Which biaxial strain in its plane gives BiSbTe2Se (single layer) an effective hole mass of 0.501 mₑ? A deviation of up to 0.020 mₑ is accepted. The effective hole mass is calculated with PBEsol in FLEUR. The available settings are -3, 0, +1.5 and +3 %. No others can be computed.

At 0 %, the result is 0.275 mₑ. This is too low. With a single run the direction is unknown, so we test -3 % and get 0.244 mₑ. The result moved away from the target, so we reverse and try +3 %. This gives 0.569 mₑ. The linear estimate from the last two runs is about +1.7 %. We take +1.5 %, the nearest available, and obtain 0.511 mₑ. This is within the tolerance. The search ends.